Question: which of 15 crystals that contain oxygen has a volume per atom of 13.872 Å³, within 0.300 Å³? We calculate the volume per atom one candidate at a time, using LDA in GPAW 26.7.0. The table below gives the known mean atomic mass of each candidate.

| candidate | mean atomic mass (u) |
|---|---|
| TiSi3O8 (Pmmm) | 21.68 |
| KNb2BiO6 (I-42m) | 52.99 |
| Si2GeSnO8 (Immm) | 31.29 |
| SrCaTaGaO6 (I-4) | 47.44 |
| SnPbO3 (P4mm) | 74.78 |
| ZrHfPb2O6 (P4mm) | 78.01 |
| ZrTiGe2O6 (Fm-3m) | 38.03 |
| TiO2 (rutile) | 26.62 |
| PbTiO3 (I4/mcm) | 60.61 |
| MgZn3O4 (P-43m) | 35.56 |
| Ba2TaAlO6 (P4/mmm) | 57.86 |
| CsGaO2 (Fd-3m) | 58.66 |
| Ba2PbO4 (I4/mmm) | 77.98 |
| BaTaO3 (cubic perovskite) | 73.26 |
| HfO2 (rutile) | 70.16 |

The choice is guided by earlier results for crystals that contain oxygen. They show that a higher mean atomic mass mostly comes with a larger volume per atom.

We start with SrCaTaGaO6. The result is 11.583 Å³. Too low. We move to a higher mean atomic mass and try PbTiO3 (60.61 u). The result is 11.731 Å³. This is too low. So we pick a crystal with a higher mean atomic mass: SnPbO3, at 74.78 u. It gives 13.213 Å³. The value falls short. ZrHfPb2O6 has a higher mean atomic mass, namely 78.01 u. We calculate it and get 13.827 Å³. This crystal matches the target within the tolerance. The search is done.